Here the aim is to adjust the pressure until the lattice parameter b of Bi2SO2 (Pnnm) comes within 0.030 Å of 12.007 Å. Each run is a calculation with mBEEF in VASP. In the present case, a calculation can be run at 0, 4, 8, 12 and 16 GPa only.

Our starting point is 16 GPa, which gives 11.361 Å. The value so far is too low. We know that pressure usually shortens the lattice parameters, so the next setting to try is 12 GPa. It gives 11.486 Å.

The last two runs define a straight line, which crosses the target at approximately -4.7 GPa. At the nearest available setting, 0 GPa, we obtain 11.992 Å. This lies within the tolerance, and we stop the search at this point.

All of the calculations described above are gathered below, listed in the order in which they were made.

```
pressure (GPa),b (Å)
16,11.361
12,11.486
0,11.992
```